The biaxial strain in the (001) plane giving Ti4MoN5 (C2/m) a density of 6.406 g/cm³ (within 0.010 g/cm³) is sought. Each run uses PBEsol in the unnamed plane-wave code. Runs are available only at -3, -2, -1 and 0 %.

The first calculation, at -2 %, gives 6.485 g/cm³. -1 % was chosen next because stretching a crystal usually lowers its density and the value so far is too high. It gives 6.402 g/cm³. That meets the tolerance. No further runs needed.